# Finding a crystal with a required elastic constant C33 among crystals that contain titanium

The task is to find, among 12 crystals that contain titanium, a crystal whose elastic constant C33 is 193 GPa, allowing a deviation of 8 GPa. We calculate the candidates one after another with PET-OMat-S in UPET 0.3.1. The following table gives the formation energy for every candidate. These values were obtained in earlier calculations.

| candidate | formation energy (eV/atom) |
|---|---|
| TiTa2NbCo8 (P3m1) | −0.23 |
| Ti2Fe4PbC (R-3m) | 0.31 |
| Ti4ZnGeC2 (P-6m2) | −0.72 |
| Hf3Ti2Ge3 (P6_3/mcm) | −0.74 |
| Ti4MoN5 (R-3m) | −1.47 |
| Ti2Ta2Co5Ni (P4mm) | −0.22 |
| NaTiIN (R3m) | −0.73 |
| TiWN (I4_1md) | −0.75 |
| TiMoSi2 (R-3m) | −0.14 |
| TiCoCu2 (P4mm) | −0.12 |
| TiNiPd2Ge2 (P-6m2) | −0.35 |
| TiVCrN3 (P3m1) | −1.08 |

Among crystals that contain titanium, a higher formation energy has mostly gone together with a lower elastic constant C33 in earlier results. This helps us decide which candidate to try next.

1. To begin with, we calculate TiNiPd2Ge2 and find an elastic constant C33 of 277 GPa.
2. Because this is too high, the next run is for TiCoCu2, a crystal with a higher formation energy (−0.12 eV/atom). It yields 196 GPa.

This is the crystal we were looking for, and the search ends here after two runs.